This search looks among 11 crystals of space group Fmmm that contain oxygen for a volume per atom of 20.4 Å³ within 0.3 Å³. Candidates are taken one by one, and each is calculated with PBE in VASP. Each candidate is listed with its mean atomic mass, which is known beforehand.

| candidate | mean atomic mass (u) |
|---|---|
| Al2O | 23.32 |
| BiO | 112.49 |
| BaSr2O2 | 68.91 |
| Hf3Ta2O | 152.23 |
| MgZr2O3 | 42.46 |
| Si2O | 24.06 |
| Be2Cd2O | 51.77 |
| La2O | 97.94 |
| TeO | 71.80 |
| Be2SeO4 | 23.00 |
| Ho2O | 115.29 |

Earlier results for crystals of space group Fmmm that contain oxygen show that those with a higher mean atomic mass mostly have a larger volume per atom, and we use this to guide the choice. First, BiO is calculated, with a result of 20.8 Å³. Because the last result is too high, the next choice is La2O, a crystal with a lower mean atomic mass (97.94 u). It gives 23.6 Å³. La2O does not follow the rule of thumb, since its result lies further from the target. So the mean atomic mass is not all that counts, and the search continues. Since the result is above the target, the next candidate should have a lower mean atomic mass. We choose TeO (71.80 u), which gives 20.4 Å³. This crystal meets the target within the tolerance, and no further candidates need to be checked.